We want to find, among 11 crystals of three elements, one with a band gap of 0.9 eV (within 0.1 eV). Each candidate is calculated in turn using rSCAN in VASP 6.6.1. Before these calculations, the structures had been relaxed with a different method, r2SCAN. As a guide, the mean atomic mass of all candidates is listed here.

| candidate | structure | mean atomic mass (u) |
|---|---|---|
| BaBiO3 | C2/m | 78.9 |
| Zn5HgSe6 | Pm | 83.4 |
| LaSO | Cmce | 62.3 |
| TaNbC2 | P-6m2 | 74.5 |
| WSnO5 | Pm | 54.6 |
| Li2CuO2 | Immm | 21.9 |
| YAlO3 | Cm | 32.8 |
| CuSbS2 | Pnma | 62.4 |
| Mo2AsP | Pmm2 | 74.4 |
| Ca3PbF8 | Pm-3m | 40.0 |
| Hf2VC3 | P2_1/m | 74.0 |

Earlier results show that, for crystals of three elements, those with a higher mean atomic mass mostly have a smaller band gap. The choice of candidates follows this.

Starting with BaBiO3, the calculated band gap is 0.3 eV. This is too low. Going to a lower mean atomic mass leads to Hf2VC3, at 74.0 u, which gives 0.0 eV. The result for Hf2VC3 moved away from the target, against the rule of thumb, so the mean atomic mass is not the only thing that matters here. Since the result is too low, I moved to a crystal with a lower mean atomic mass, namely CuSbS2 (62.4 u), which gives 0.9 eV. So this is the one, and the search ends after three runs.